Results of the minimum direct gap search over films with (100) faces

The question was which of 9 films with (100) faces has a minimum direct gap of 1.017 eV, within 0.090 eV. I calculated the minimum direct gap one candidate at a time with PBEsol in GPAW 26.7.0. For each candidate, the mean nearest-neighbour distance is known from previous calculations:

| candidate | crystal structure | film | mean nearest-neighbour distance (Å) |
|---|---|---|---|
| GaInS3(100) | C2/m | 8.0 Å | 2.367 |
| NaNO2(100) | Imm2 | 7.1 Å | 1.536 |
| Na2CdSnTe4(100) | I-42m | 12.3 Å | 2.926 |
| Al4GaSb5(100) | Imm2 | 8.7 Å | 2.649 |
| MgZn4S5(100) | I-4 | 4.3 Å | 2.223 |
| Si5Ge2C3(100) | C2 | 11.4 Å | 2.013 |
| KAg2SbTe4(100) | I-42m | 18.3 Å | 2.815 |
| GaInSe2(100) | Pmn2_1 | 7.9 Å | 2.542 |
| SiO2(100) | Pna2_1 | 5.1 Å | 1.631 |

For films with (100) faces, previous results suggest that the mean nearest-neighbour distance and the minimum direct gap mostly move in opposite directions. Candidates with a larger mean nearest-neighbour distance should therefore have a smaller minimum direct gap, and I chose on that basis.

Starting with Al4GaSb5(100), I got a minimum direct gap of 0.663 eV.

Since the result was too low, I moved to a crystal with a smaller mean nearest-neighbour distance, GaInS3(100) (2.367 Å), and got 1.688 eV.

Going by a straight line through the last two results, a mean nearest-neighbour distance of about 2.552 Å should hit the target. That made GaInSe2(100), with 2.542 Å, the next choice, and it gave 1.010 eV.

Since this is within the tolerance, this crystal is the answer, found after three runs.